Which of 12 crystals that contain cobalt has a density of 7.7 g/cm³, to within 0.2 g/cm³? To answer this, the density is calculated with r2SCAN in VASP for one candidate at a time.

Known values of the mean atomic mass for all candidates are collected in the table below.

```
candidate	mean atomic mass (u)
NbCo2Ru (P4/mmm)	77.96
TaCo3Ru3Mo (P4mm)	94.61
ZrHfCo4Si4 (C2/m)	61.78
Fe3Co2Pt (P-3m1)	80.08
TiAl4Co6Mo (I4/mmm)	50.45
Al4CoCuPt2 (Cmmm)	77.57
V2Co3PtSi2 (Pm)	66.24
CoPd (P4/mmm)	82.68
CoCuAuSn (Pmmm)	109.54
Ti3Co7Mo3 (R3m)	64.92
Al2CoCu (P4/mmm)	44.11
TaNb2Al7Co2 (Cm)	56.13
```

For crystals that contain cobalt, earlier results suggest that a higher mean atomic mass usually accompanies a higher density, and the candidates are chosen with this in mind.

1. The search begins with TaNb2Al7Co2, whose density is calculated to be 6.3 g/cm³.
2. The result lies below the target. A candidate with a higher mean atomic mass is therefore selected, namely Ti3Co7Mo3, at 64.92 u, and its calculation yields 8.6 g/cm³.
3. The last two results, joined by a straight line, point to a mean atomic mass of about 61.48 u. This is best matched among the remaining candidates by ZrHfCo4Si4 (61.78 u), for which the value is 7.8 g/cm³.

This crystal is therefore the one sought, and the search ends.